The bulk modulus of crystals of four elements and the search for a prescribed value

Among 11 crystals of four elements, a crystal is sought whose bulk modulus is 143 GPa, to within 6 GPa. For this purpose the bulk modulus is calculated candidate by candidate with MACE-MPA-0+D3(BJ) using MACE.

For each candidate, the formation energy has already been calculated. The values are given below.

<table>
<tr><th>candidate</th><th>structure</th><th>formation energy (eV/atom)</th></tr>
<tr><td>ScInCu2O4</td><td>C2/m</td><td>-1.865</td></tr>
<tr><td>Ga2InCuO4</td><td>P-6m2</td><td>-1.551</td></tr>
<tr><td>ScGaIn2Sb4</td><td>P3m1</td><td>-0.117</td></tr>
<tr><td>MgCd2HgTe4</td><td>Cm</td><td>-0.396</td></tr>
<tr><td>Al4As3PO16</td><td>I-4</td><td>-2.311</td></tr>
<tr><td>MgZnI2Br2</td><td>Pmm2</td><td>-1.240</td></tr>
<tr><td>Mg2SiGeO6</td><td>C2/m</td><td>-2.542</td></tr>
<tr><td>La2TaNbO8</td><td>P2</td><td>-3.390</td></tr>
<tr><td>Ba2ScTaO6</td><td>P4/mmm</td><td>-3.395</td></tr>
<tr><td>Mg2TiSiO6</td><td>Cm</td><td>-2.953</td></tr>
<tr><td>Al2SiGeO7</td><td>Cm</td><td>-2.767</td></tr>
</table>

The selection makes use of the observation, from earlier results for crystals of four elements, that a higher formation energy is mostly accompanied by a lower bulk modulus.

A value of 198 GPa results for Mg2SiGeO6, the first candidate. To lower the result, a crystal with a higher formation energy is required, and Ga2InCuO4, with -1.551 eV/atom, is selected. It gives 144 GPa. This crystal meets the target of 143 GPa within the tolerance and is thus the one that was sought. The search required two runs.